Target: a maximum zone-centre phonon frequency without LO shift of 329.4 cm⁻¹, within 10.0 cm⁻¹. Candidates: 9 crystals of three elements. Method: PBE+D3(BJ) in VASP 6.6.1, one calculation per candidate.

For every candidate, earlier calculations provide the volume per atom, listed below.

| candidate | volume per atom (Å³) |
|---|---|
| GaInSe3 (R3m) | 25.429 |
| NbSbS4 (P-6m2) | 20.159 |
| ZrHfS4 (P2/m) | 21.652 |
| SbSeBr (Pnma) | 28.170 |
| WMoS4 (P-6m2) | 17.341 |
| MgHgBr4 (P-4m2) | 32.183 |
| AlCuF4 (Cmmm) | 12.132 |
| GaSbAs2 (P3m1) | 27.799 |
| SiCO4 (Cmmm) | 7.746 |

The choice is guided by a trend seen earlier for crystals of three elements: those with a larger volume per atom tend to have a lower maximum zone-centre phonon frequency without LO shift. For the first candidate, WMoS4, the calculated maximum zone-centre phonon frequency without LO shift is 467.1 cm⁻¹. That is too high, so a crystal with a larger volume per atom is next: NbSbS4, whose volume per atom is 20.159 Å³. It gives 377.2 cm⁻¹. A straight line through the last two results puts the target at a volume per atom of about 21.657 Å³. Of the crystals left, ZrHfS4 comes nearest, at 21.652 Å³, and gives 328.5 cm⁻¹. That is a match, which ends the search after three runs.